**Finding the thickness of a film with (100) faces that gives RbLiSe (P4/nmm) a target band gap**

For RbLiSe (P4/nmm), we search for the thickness of a film with (100) faces that gives a band gap of 2.176 eV within 0.020 eV, using vdW-DF-C09 in SIESTA 5.4.2. Before these calculations, we relax all crystal structures with PBEsol. The data set contains runs at 6.8, 11.4, 16 and 20.5 Å only.

Starting at 6.8 Å, the calculation gives 1.900 eV. The search opens at the extreme setting, and the result falls short of the target. Settings on one side are all that is left, and the next run, at 16 Å, yields 2.237 eV. Since the results at 6.8 Å and 16 Å bracket the target, we run at 11.4 Å, which lies in between, and obtain 2.170 eV. This lies within the tolerance, so the search stops.